For SrCaCd4Sb4 (P-3m1), the aim is to find the biaxial strain in the (0001) plane at which the mean nearest-neighbour distance comes to 3.005 Å, within 0.002 Å, using MACE-MPA-0 calculations in MACE. Within this work, runs are possible at -1, -0.5, 0, +0.5 and +1 % and at no other settings.

The first run, at 0 %, gives 2.998 Å. It is known that stretching a crystal usually moves its atoms apart. With the present value too low, the next run therefore uses +0.5 %, which yields 3.006 Å. With this value inside the tolerance, the search is complete after two runs.